We look for a band gap of 0.692 eV, within 0.100 eV, among 10 crystals that contain germanium. Each candidate is calculated in turn with vdW-DF in SIESTA. Structural relaxation was done first, with r2SCAN, and the calculations here were run on the resulting structures. We already have the mean atomic mass for all candidates, as listed here.

| candidate | structure | mean atomic mass (u) |
|---|---|---|
| Pt2Ir2Si3Ge | Pm | 116 |
| SiGe4 | C2/m | 64 |
| Zn2Cu4GeSnSe8 | Amm2 | 76 |
| KBaGeO3F | P-6m2 | 45 |
| Si7Ge | R3m | 34 |
| NiIrGe2 | Pmc2_1 | 99 |
| KSrGeO3F | P-6m2 | 38 |
| Si14GeC | P-4m2 | 30 |
| Si2Ge | C2/m | 43 |
| MgAg2GeSe4 | I-42m | 79 |

Among crystals that contain germanium, a higher mean atomic mass has mostly gone with a smaller band gap in earlier results. The search uses this to pick candidates.

For Zn2Cu4GeSnSe8, the first candidate, the result is 0.000 eV. The result is too low. We move to a crystal with a lower mean atomic mass, SiGe4 (64 u), which gives 0.525 eV. Since the value lies below the target, we take Si2Ge, whose mean atomic mass is lower at 43 u. Its result is 0.664 eV. This crystal is the one that was looked for, so the search stops here.